### Searching crystals that contain vanadium for a wanted maximum atomic spin moment

Here the candidates are 8 crystals that contain vanadium, and the target is a maximum atomic spin moment of 1.38 μB within 0.02 μB. We compute it with r2SCAN+D3(BJ) in VASP 6.6.1 for one crystal at a time. Earlier calculations give the density of states near the Fermi level of each candidate, as listed in the table below.

| candidate | DOS within 0.2 eV of the Fermi level (states/eV per atom) |
|---|---|
| VPtTe2S2 (P2/m) | 0.388 |
| VTe2 (CdI2 type) | 0.741 |
| VTe2 (P6_3/mmc) | 0.166 |
| VPtTe4 (P2/m) | 0.442 |
| VSnSe4 (P2/m) | 0.532 |
| VReTe2S2 (P-6m2) | 0.334 |
| VS2 (P6_3/mmc) | 0.163 |
| VSnSe2S2 (Pm) | 0.402 |

In earlier work on crystals that contain vanadium, crystals with a higher density of states near the Fermi level mostly had a larger maximum atomic spin moment. We rely on this trend, within crystals that contain vanadium, to pick the next candidate.

For VS2, the first crystal we calculate, the maximum atomic spin moment is 1.01 μB. With the value too low, the next choice is VPtTe2S2, which has a higher density of states near the Fermi level of 0.388 states/eV per atom and gives 1.67 μB. A straight line through the last two results puts the target at a density of states near the Fermi level of about 0.289 states/eV per atom. Of the crystals left, VReTe2S2 comes nearest (0.334 states/eV per atom), and it gives 1.05 μB. After three runs, we can close the search without a hit. The results and the guiding rule place the wanted density of states near the Fermi level between 0.334 states/eV per atom and 0.388 states/eV per atom, and no remaining candidate lies there. The nearest value we found belongs to VPtTe2S2, with 1.67 μB.